Matching a target mean nearest-neighbour distance within a set of crystals of space group I-42m

Among 9 crystals of space group I-42m, we look for one with a mean nearest-neighbour distance of 2.5991 Å, within 0.0090 Å, calculating the mean nearest-neighbour distance with SG4 in VASP 6.6.1 for one candidate at a time. Below, the candidates are listed together with their known mean atomic mass.

| candidate | mean atomic mass (u) |
|---|---|
| MgGa2SiAs4 | 61 |
| ZrZnCu2Se4 | 75 |
| Zn2GaAgTe4 | 102 |
| Cu2ZnSnSe4 | 78 |
| Cu2HgSnSe4 | 95 |
| Ag2HgSnSe4 | 106 |
| ZrZnAg2Se4 | 86 |
| In4GeSb2Te | 113 |
| CdCu2SnTe4 | 109 |

Earlier work on crystals of space group I-42m shows that their mean atomic mass and mean nearest-neighbour distance mostly rise together: a higher mean atomic mass tends to mean a larger mean nearest-neighbour distance. This informs our choice. We begin with MgGa2SiAs4, whose mean nearest-neighbour distance comes out at 2.4090 Å. Being below the target, this calls for a candidate with a higher mean atomic mass. Cu2HgSnSe4, at 95 u, gives 2.4496 Å. The result falls short of the target, which points to a higher mean atomic mass. We therefore take In4GeSb2Te (113 u) and obtain 2.7032 Å. The last two results, joined by a straight line, suggest a mean atomic mass of about 106 u. Among the remaining crystals, Ag2HgSnSe4 with 106 u is closest. Its result is 2.5928 Å. This is close enough to 2.5991 Å to satisfy the tolerance, and we take this crystal as the result.